**Screening crystals of space group Cmmm for a target longitudinal speed of sound**

This brief searches 11 crystals of space group Cmmm for a longitudinal speed of sound of 6.0 km/s within 0.2 km/s. Candidates are calculated one by one with PET-MAD-S 1.6 in UPET.

The table gives the known mean atomic mass for every candidate.

| candidate | mean atomic mass (u) |
|---|---|
| ZrTiSi2 | 48.82 |
| TiMo3 | 83.93 |
| La3Pb7 | 186.71 |
| WMo2O9 | 43.31 |
| SiGeO4 | 27.45 |
| HfTaMo4 | 123.87 |
| Ag9AuBi2 | 132.15 |
| V5Sn | 62.24 |
| YSc2F9 | 29.15 |
| LuSc2F9 | 36.32 |
| WMoS2O2 | 62.65 |

For crystals of space group Cmmm, earlier data link a higher mean atomic mass to a lower longitudinal speed of sound in most cases, and this steers the selection.

Candidate one is YSc2F9: 7.1 km/s.

Above target. Next is V5Sn, whose mean atomic mass is higher, at 62.24 u. It returns 6.0 km/s.

Close enough to 6.0 km/s, so this crystal is the one looked for.